The search covers 15 crystals that contain zinc, with the goal of a band gap of 0.87 eV within 0.09 eV. One candidate at a time is calculated with HSE06@PBE, run in GPAW 26.7.0. Before these calculations, all structures were relaxed with PBE. The table below gives the known mean atomic mass of every candidate.

| candidate | mean atomic mass (u) |
|---|---|
| Zn3CdO4 (P3m1) | 46.57 |
| ZnIn4HgO8 (F-43m) | 60.95 |
| Zn2SnO3 (Cmc2_1) | 49.58 |
| Zn8SeS7 (P3m1) | 51.65 |
| ZnCd2Te3 (Cm) | 112.17 |
| Mg3ZnSeS3 (Amm2) | 39.18 |
| Zn2GeP2Cl2 (C2) | 48.03 |
| ZnCd3Te4 (P-43m) | 114.13 |
| Ba4Zn2Bi2AsP (Cm) | 120.39 |
| Zn5Te2SeS2 (Imm2) | 72.52 |
| ZnO (zinc blende) | 40.69 |
| Zn3TeSe2 (Imm2) | 80.28 |
| ZnHgPb6Se8 (P2/m) | 133.81 |
| ZnTl2Br4 (P2_1) | 113.39 |
| Mg3Zn5O8 (Imm2) | 32.99 |

Previous work on crystals that contain zinc indicates that a higher mean atomic mass usually accompanies a smaller band gap. This relation helps decide which candidate to try next.

The search starts with Mg3Zn5O8. Its calculated band gap is 3.32 eV. Since the last result is too high, Ba4Zn2Bi2AsP is chosen next for its higher mean atomic mass of 120.39 u. The calculation gives 0.87 eV. Its result matches the target of 0.87 eV within the tolerance, so the search stops after two runs with this crystal.